### TiAl3 (I4/mmm): matching a target c-axis thermal expansion coefficient at 300 K by adjusting the pressure

Our aim is a c-axis thermal expansion coefficient at 300 K of 9.9 ×10⁻⁶/K for TiAl3 (I4/mmm), within 0.1 ×10⁻⁶/K. The setting to vary is the pressure, and each run is a PBEsol calculation in VASP. Runs can be done at 0, 1.5, 3 and 6 GPa, but not at any setting in between or beyond.

The first run, at 3 GPa, gives 9.4 ×10⁻⁶/K. The value is below the target, but one run alone cannot tell us which way to move. A second run at 1.5 GPa gives 9.9 ×10⁻⁶/K. With 9.9 ×10⁻⁶/K at 1.5 GPa, the target of 9.9 ×10⁻⁶/K is met after two runs.